The aim is to identify, among 14 crystals of space group R3 that contain oxygen, a crystal with an elastic constant C11 within 7.00 GPa of 393.79 GPa. The elastic constant C11 is obtained with LDA in the unnamed plane-wave code for a single candidate at a time.

Previous calculations have established the volume per atom of all candidates. The values are collected in the table that follows.

| candidate | volume per atom (Å³) |
|---|---|
| YSc2AlO6 | 11.07 |
| YScAl2O6 | 10.23 |
| ScAlGaInO6 | 10.27 |
| Na2Li2Ta3NbO12 | 10.93 |
| ScAl2GaO6 | 9.29 |
| Na2Li2TaNb3O12 | 10.94 |
| NaTaNbCuO6 | 10.96 |
| AlGa2InO6 | 9.76 |
| ScGaIn2O6 | 11.30 |
| NaLiTaNbO6 | 10.94 |
| KNaTaNbO6 | 12.09 |
| Sc2AlInO6 | 10.65 |
| YAl3O6 | 9.33 |
| ScAlGa2O6 | 9.59 |

Within crystals of space group R3 that contain oxygen, earlier calculations show that a lower elastic constant C11 mostly accompanies a larger volume per atom. Candidates are chosen with this in mind.

Starting with ScAl2GaO6, one obtains an elastic constant C11 of 409.03 GPa.

As the result exceeds the target, the next candidate should have a larger volume per atom. ScAlGa2O6, with 9.59 Å³, gives 393.04 GPa.

Its value lies within the tolerance, and this crystal is accordingly the one that was sought. The search required two runs.